**Tuning the band gap of ScAlO3 (R3c) by strain along [1-100] under uniaxial stress**

Using PBEsol in the unnamed plane-wave code, I searched for the strain along [1-100] under uniaxial stress at which ScAlO3 (R3c) has a band gap of 4.778 eV, within 0.006 eV. The answer has to come from runs at -1, 0, +1 and +2 %, as I cannot run at any other setting.

A first calculation at 0 % gives 4.755 eV.

This is below the target. To learn which way to go, I made a second run at -1 % and obtained 4.782 eV.

I accepted this value, since it lies within the tolerance, and made no further runs.

An interpolation between the runs gives about -0.85 % for exactly 4.778 eV.